## Finding a crystal with a given transverse speed of sound among crystals of space group Pm-3m

Among 11 crystals of space group Pm-3m, the task is to identify a crystal whose transverse speed of sound equals 3.81 km/s within 0.10 km/s. Each candidate in turn is calculated with MACE-MPA-0 in MACE.

For each candidate, the volume per atom is already known from earlier calculations. These values are listed below.

\begin{tabular}{lr}
\hline
candidate & volume per atom (Å³) \\
\hline
Mg3CuO4 & 9.6 \\
NbO & 12.8 \\
Ca3SbN & 23.1 \\
Sc3GaO & 16.7 \\
Ti3AlC & 14.3 \\
Cr3GaN & 11.2 \\
ZnPb3Se4 & 27.7 \\
Ta4SiC3 & 12.4 \\
Sr4Te3S & 35.6 \\
Ni3PbC & 12.3 \\
SnPb3O & 26.1 \\
\hline
\end{tabular}

Among crystals of space group Pm-3m, earlier results show that those with a larger volume per atom mostly have a lower transverse speed of sound. This trend guided the choice of candidates.

The first candidate is SnPb3O, and its transverse speed of sound comes out as 1.34 km/s. With the result too low, Mg3CuO4 is chosen next for its smaller volume per atom of 9.6 Å³. It gives 4.75 km/s. The last two results define a straight line that reaches the target at a volume per atom of about 14.1 Å³. Of the candidates not yet calculated, Ti3AlC (14.3 Å³) is closest, and its result is 4.54 km/s. As this is above the target, the next candidate is Sc3GaO, whose volume per atom of 16.7 Å³ is larger. Its calculation yields 3.83 km/s. This value meets the target within the tolerance, so this crystal is the one being looked for.